Which of 8 nitrogen-doped crystals that contain oxygen has a gap between filled and empty levels of 0.295 eV, within 0.030 eV? To answer this, PBE calculations are run in GPAW on one candidate after another.

The change in volume per atom of each candidate, known from earlier calculations, is listed in the table below.

```
candidate  crystal structure                                                              defect  change in volume (%)
SiO2                      C2                                           N-doped, cell of 24 atoms                  1.75
ZrO2                    Ccce  N-doped, −3.6% biaxial strain in the (110) plane, cell of 24 atoms                  0.56
GeO2                P4_2/mnm                                           N-doped, cell of 24 atoms                  0.87
Y2SiGeO7                  Cm                                           N-doped, cell of 33 atoms                  0.81
W3MoO12                 Amm2                                           N-doped, cell of 32 atoms                  0.23
WMoO6                   P4mm                                           N-doped, cell of 32 atoms                 -0.02
KO                     P-62m                                           N-doped, cell of 36 atoms                  0.79
Cu2O                   Pn-3m                                           N-doped, cell of 24 atoms                 -0.58
```

Earlier results for nitrogen-doped crystals that contain oxygen indicate that a larger change in volume per atom mostly goes together with a larger gap between filled and empty levels. The choice of candidates was based on this.

The first calculation is made for N-doped Cu2O and gives 0.000 eV. With the result too low, N-doped WMoO6 is chosen next for its larger change in volume per atom of -0.02 %. It gives 0.000 eV. As this is below the target, the next candidate is N-doped ZrO2, whose change in volume per atom of 0.56 % is larger. Its calculation yields 0.285 eV. With this result the search is complete: this crystal is the one that was looked for, and it took three runs to find it.